**A target minimum direct gap among crystals that contain aluminium**

This search covers 8 crystals that contain aluminium. The target is a minimum direct gap of 1.52 eV, within 0.06 eV. r2SCAN calculations in VASP are run for one candidate at a time. For each candidate, the mean nearest-neighbour distance is already available from earlier calculations. These values are collected in the following table.

```
candidate,structure,mean nearest-neighbour distance (Å)
Al3CuAs2S2,P-4m2,2.36
Al2GaInP4,Pm,2.38
Al2Ga3As5,I-4m2,2.45
AlGa6InSb8,F-43m,2.67
Al4AsP3,P-4m2,2.38
Al2Ga3BN6,P3m1,1.82
YAlN2,P3m1,1.98
Al2Hg3S6,R3,2.34
```

For crystals that contain aluminium, earlier results link the mean nearest-neighbour distance and the minimum direct gap. Where the mean nearest-neighbour distance is larger, the minimum direct gap is mostly smaller. This guides the selection.

1. Candidate one is Al2GaInP4. Its calculated minimum direct gap is 1.84 eV.
2. The result exceeds the target. So we choose Al2Ga3As5, whose mean nearest-neighbour distance is larger at 2.45 Å. Its result is 1.46 eV.

The tolerance is met by this crystal. The search took two runs in total.